### Target film height of ScSbSe3 (single layer): scan over biaxial strain in its plane

Calculations with LAK in VASP 6.6.1 were run for ScSbSe3 (single layer) to find the biaxial strain in its plane giving a film height of 6.636 Å, within 0.007 Å. The available settings were -0.8, 0, +0.8 and +1.6 %, and no runs were made at other values.

A first run was made at +0.8 %. It gave 6.542 Å. Because the value was too low and one run could not tell the direction, the next run was placed at 0 %. It gave 6.593 Å. A straight line through the last two runs reached the target at about −0.67 %. The nearest available setting was −0.8 %, which gave 6.639 Å. This met the requirement, and no further runs were made.

For reference, the runs described above are given below in the order in which they were performed.

```
strain (%)  height (Å)
0.8              6.542
0                6.593
−0.8             6.639
```